Which of 12 crystals that contain lanthanum has a bulk modulus of 66.3 GPa, within 2.0 GPa? The bulk modulus is calculated for one candidate at a time, with PET-MAD-S 1.6 in UPET. Values of the volume per atom from earlier calculations are available for all candidates and are listed below.

| candidate | volume per atom (Å³) |
|---|---|
| LaO (rock salt) | 17.07 |
| CaLa3Sn2 (P-3m1) | 31.49 |
| La3TlC (Pm-3m) | 28.19 |
| La4MgIn3Ag8 (Pm-3m) | 23.40 |
| La4SbP3 (Pm-3m) | 29.33 |
| LaS (rock salt) | 25.60 |
| LaTiSi2 (Pmc2_1) | 21.27 |
| LaZn (CsCl type) | 26.23 |
| LaYSb2 (P4/mmm) | 32.64 |
| Ca3LaSn2 (P-3m1) | 30.57 |
| La3ScN (Pm-3m) | 27.12 |
| La2PN (R-3m) | 22.00 |

Since earlier results for crystals that contain lanthanum show that a larger volume per atom mostly comes with a lower bulk modulus, the candidates are chosen with this in mind. Starting with LaO, the bulk modulus is found to be 113.4 GPa. Since the value lies above the target, La3ScN follows, with its larger volume per atom of 27.12 Å³. It yields 47.8 GPa. A straight line through the last two results puts the target at a volume per atom of about 24.29 Å³. Of the remaining candidates, La4MgIn3Ag8 comes nearest (23.40 Å³), and it gives 63.0 GPa. According to a straight line through the last two points, the target lies at a volume per atom of about 22.59 Å³. The remaining candidate closest to this is La2PN (22.00 Å³), giving 94.8 GPa. The search is therefore concluded without a crystal that meets the target of 66.3 GPa. On the evidence collected and by the search rule, the volume per atom of the wanted crystal should lie between 22.00 Å³ and 23.40 Å³. No candidate that has not yet been computed lies in this range. Of the crystals examined, La4MgIn3Ag8 came closest, with 63.0 GPa.